The question is at which biaxial strain in the (0001) plane the in-plane stress of YSc2N3 (P-3m1) reaches -4.311 GPa, within 0.400 GPa. Calculations with PET-OMat-S in UPET answer it. Runs are possible only at the following settings: -1, -0.5, +0.5 and +1 %.

At +0.5 %, the first run gives 2.010 GPa.

The last result was too high. It follows from physics that more stretching needs more tensile stress. The search accordingly proceeds to -1 %. The run gives -4.279 GPa. The tolerance is met. The search concludes with two runs in total.